Finding the biaxial strain in the (0001) plane at which InAlSb2 (R3m) reaches a target volume per atom

The task is to tune the biaxial strain in the (0001) plane for InAlSb2 (R3m) until its volume per atom is 33.683 Å³, give or take 0.100 Å³. Each run is a rev-vdW-DF2 calculation in CP2K 2026.2. Runs are possible only at -2, -1, 0, +1 and +2 %.

The first run is at 0 %. It gives 33.241 Å³. The current result is too low. We know that stretching a crystal usually gives it more volume. So we move to +1 %. The result there is 33.723 Å³. This is within the tolerance. The search ends after two runs.